For BaSrHf2O6 (P4/mmm), the volume per atom is to be brought to 13.93 Å³, within 0.02 Å³, by choosing the biaxial strain in the (001) plane. Calculations with PET-OMAD-S in UPET at different settings settle the question. Calculations are available only at -1.5, -1, -0.5 and 0 %, so the answer has to be chosen from among these settings.

The first run, at 0 %, gives 14.03 Å³. The result up to now is too high. It is known that stretching a crystal usually gives it more volume, so the setting should be changed in that sense, and we therefore try -1 %, obtaining 13.82 Å³. Drawing a straight line through the last two results, we expect the target near -0.48 %. We therefore run at -0.5 %, the closest available setting, and obtain 13.92 Å³. The result agrees with 13.93 Å³ to within the tolerance, and no further runs are needed.